At which strain along [010] under uniaxial stress does the mean nearest-neighbour distance of AgW3 (P2/m) reach 2.699 Å, within 0.001 Å? I answer this with PBE calculations in CP2K 2026.2. The available settings are -3, -2, -1 and 0 %. I cannot run the calculation at any other value.

At -2 %, the first calculation yields 2.701 Å. That is too high, and one run does not tell me which way to go, so I make a second run at -3 %. It gives 2.705 Å. The direction was wrong, so the next run is at -1 %, on the other side. It yields 2.699 Å. That is within the tolerance, so the search stops here.